We wanted to find the biaxial strain in the (001) plane at which Fe (I4/mmm) had a density of states near the Fermi level of 1.34 states/eV per atom, give or take 0.01 states/eV per atom. For that we ran PBE in VASP 6.6.1. Only the settings 0, +0.8, +1.6 and +2.4 % are admissible for the calculations.

At +2.4 %, the starting point, the calculation gave 1.45 states/eV per atom. That first run, at the outermost setting, gave a value that was too high. Nothing lay past it, so we went the other way to +0.8 %, and the result was 1.34 states/eV per atom. That was within the tolerance, so we stopped there.